**Finding the pressure that gives BaZrSe3 (P6_3/mmc) the wanted density**

For BaZrSe3 (P6_3/mmc), the density should come to 5.618 g/cm³, within 0.020 g/cm³, and the task is to find the pressure that does this. Calculations are made with PBE in CP2K. The setup allows runs at 0, 1, 2 and 3 GPa, with no settings in between or beyond these.

At 0 GPa the result is 5.205 g/cm³. The value so far is too low. Since pressure raises the density, the next run moves to 1 GPa, which gives 5.357 g/cm³.

A straight line through the last two runs reaches the target at about 2.7 GPa. The nearest available setting is 3 GPa, which gives 5.619 g/cm³. That is close enough to the target of 5.618 g/cm³, and the search stops after three runs.

The runs described so far are listed below in the order in which they were done.

```
pressure (GPa)  density (g/cm³)
0                         5.205
1                         5.357
3                         5.619
```